Calculations with PW91 (FLEUR) were used to establish which biaxial strain in the (001) plane brings the Fermi velocity of ScZrTaV (Pmm2) to 3.01 ×10⁵ m/s, with a tolerance of 0.02 ×10⁵ m/s. The geometries used here come from an earlier relaxation with PBEsol. At 0, +0.75, +1.5 and +2.25 %, and at no other setting, runs could be performed.

A value of 3.18 ×10⁵ m/s is obtained in the first run, at 0 %. At the outermost setting the value already exceeded the target, which leaves settings on one side only. Of these, +0.75 % is run next, with a result of 3.13 ×10⁵ m/s. The linear estimate based on the last two runs is about +2.55 %. Running at the nearest available setting, +2.25 %, yields 2.98 ×10⁵ m/s. As +0.75 % and +2.25 % give results on either side of the target, the search continues at +1.5 %, which lies between them. The value there is 3.06 ×10⁵ m/s. For the neighbouring settings +1.5 % and +2.25 %, the results lie on either side of 3.01 ×10⁵ m/s, yet neither is close enough. The search therefore ends without a match. The nearest result, 2.98 ×10⁵ m/s, belongs to +2.25 %, and a linear estimate puts the target at about +1.97 %.